Finding the thickness of a film with (010) faces that gives ZnSiN2 (Pna2_1) a chosen band gap

We seek the thickness of a film with (010) faces at which ZnSiN2 (Pna2_1) has a band gap of 2.30 eV, to within 0.01 eV, and we use PBE in GPAW to find it. The calculations cover only the settings 6.3, 9.5, 12.6 and 15.8 Å.

We begin at 15.8 Å and obtain 2.52 eV. With the first run at the outermost setting and its value too high, all remaining settings lie on a single side. The calculation therefore continues with 9.5 Å, which yields 2.41 eV. The previous step moves toward the target but stops short of it. A run further on, at 6.3 Å, returns 2.30 eV. Here the result reaches the target of 2.30 eV within the tolerance, and the search ends.